Which of 10 crystals of space group R3m that contain sulfur has a minimum direct gap of 2.02 eV, to within 0.06 eV? To answer this, the minimum direct gap is calculated for individual candidates in turn, using SCAN in VASP. The geometries were taken from an earlier relaxation with PBEsol.

For all candidates, the mean atomic mass is available in advance, as given in the following table.

```
candidate    mean atomic mass (u)
CdSnSeS                        86
YAgTeS                         89
SnPbTeS                       121
Zn2Cd3Se2S3                    72
Zn3Cd2SeS4                     63
Cd2SeS                         84
Zn2SeS                         60
Mg2Pb3SeS4                     88
Zn4CdS5                        53
Pb7Se3S4                      130
```

Within crystals of space group R3m that contain sulfur, earlier results show a smaller minimum direct gap for most of those with a higher mean atomic mass. This serves as a guide in choosing among the candidates.

A first calculation, for Zn4CdS5, gives 2.13 eV. Since the result exceeds the target, the next candidate should have a higher mean atomic mass. This is Zn2SeS (60 u), which gives 2.02 eV. This is the crystal that was sought, and the search ends.